This entry records the search for a crystal, among 11 crystals that contain bismuth, with a minimum direct gap of 4.101 eV, within 0.100 eV. The minimum direct gap is calculated with HSE06 in VASP, one candidate at a time. The crystal structures had been relaxed with r2SCAN before these calculations were performed.

The mean atomic mass of each candidate is already known and is listed below.

```
candidate            mean atomic mass (u)
K2BiSbO4 (C2)                       59.12
LiBiTe2 (R-3m)                     117.78
BaTa2Bi2O9 (I4/mmm)                 75.80
Rb5Sr2Bi3 (I4/mmm)                 122.95
NaTi2BiO6 (R3)                      42.37
KBiS2 (R-3m)                        78.05
LaAlBi2O6 (Pmn2_1)                  67.98
NaBiO3 (R-3)                        55.99
Ge3Bi2O9 (P6_3/m)                   55.70
SrTiBi2O6 (R32)                     64.94
NaTi2BiO6 (P4/mmm)                  42.37
```

In earlier results for crystals that contain bismuth, those with a higher mean atomic mass have, for the most part, a smaller minimum direct gap. The selection of candidates takes this into account. The search begins with LiBiTe2, for which the calculated minimum direct gap is 1.619 eV. With the value too low, SrTiBi2O6 is chosen next for its lower mean atomic mass of 64.94 u. The calculation returns 1.636 eV. This lies below the target. With its lower mean atomic mass of 42.37 u, NaTi2BiO6 (R3) is calculated next and gives 4.157 eV. The deviation from the target is within the tolerance, which identifies this crystal as the one sought.